The question is: what biaxial strain in the plane normal to [001] brings the band gap of MoTe2 (P6_3/mmc) to 0.58 eV, to within 0.01 eV? The calculations use PBE+D3(BJ) in the unnamed plane-wave code. Only the following settings can be used in a run: 0, +0.6, +1.2, +1.8, +2.4 and +3 %.

At 0 %, the first run gives 0.60 eV. The result of the first run, made at the edge of the range of settings, was above the target. This leaves settings on one side only. Of these, +0.6 % is run next, with the result 0.58 eV. No further runs are needed, because this value is within the tolerance. In total, the search took two runs.